## What strain along [001] under uniaxial stress gives Ge5C3 (P-43m) the uniaxial stress we want?

At which strain along [001] under uniaxial stress does the uniaxial stress of Ge5C3 (P-43m) reach 1.9 GPa, give or take 0.4 GPa? Calculations with PBE in GPAW 26.7.0 can answer that. Results can be obtained for -2, -1, +1 and +2 % and nothing in between.

To begin with, a run at −2 % gives −3.5 GPa. With the current value too low, we can use a simple physical fact. More stretching needs more tensile stress. Following this, the search moves to −1 % and obtains −1.7 GPa. A straight line through the last two runs reaches the target at about +1.0 %. The nearest available setting is +1 %, which gives 1.8 GPa. With this result inside the tolerance, the search is complete after three runs.